At which strain along [010] under uniaxial stress does ZnHgS2 (Cm) attain a minimum direct gap of 0.53 eV, within a tolerance of 0.01 eV? Calculations with PBEsol in VASP are used to answer this. The set of admissible settings is restricted to -3, -1.5, 0, +1.5 and +3 %.

The first run, at 0 %, gives 0.46 eV. The result lies below the target. To establish which way the value moves, a further run is made at −1.5 %. It yields 0.42 eV. Fitting a straight line to the two most recent runs gives an estimate of about +2.6 %. The nearest setting that can be used is +3 %, where the result is 0.53 eV. This value agrees with the target of 0.53 eV within the tolerance, so no further run is required.

The following table records every run described above, in the order of execution.

\begin{tabular}{lr}
\hline
strain (\%) & minimum direct gap (eV) \\
\hline
0 & 0.46 \\
-1.5 & 0.42 \\
3 & 0.53 \\
\hline
\end{tabular}